The aim is to find, among 9 crystals that contain magnesium, a crystal whose maximum zone-centre phonon frequency without LO shift is 381 cm⁻¹ to within 20 cm⁻¹. Candidates were calculated one after another using r2SCAN in VASP. For each candidate, the mean nearest-neighbour distance has already been calculated. These values are collected below.

```
candidate	structure	mean nearest-neighbour distance (Å)
MgCr2S4	spinel	2.4221
MgGeN2	P3m1	1.8736
MgHf	Cmcm	2.8986
MgHgTeSe	P3m1	2.6571
MgCd3Se2S2	R3m	2.5629
Mg2CdN2	P-3m1	2.1799
MgScGaO4	R3m	1.9718
Mg4TeS3	P3m1	2.4836
MgSe	rock salt	2.7319
```

The selection is guided by earlier results for crystals that contain magnesium: in these, a larger mean nearest-neighbour distance mostly goes with a lower maximum zone-centre phonon frequency without LO shift.

A first calculation on MgCd3Se2S2 yields 321 cm⁻¹. The next candidate is Mg4TeS3, selected for its smaller mean nearest-neighbour distance of 2.4836 Å, since the previous value was too low. Its result is 394 cm⁻¹. This is the crystal that was looked for, and the search concludes after two runs.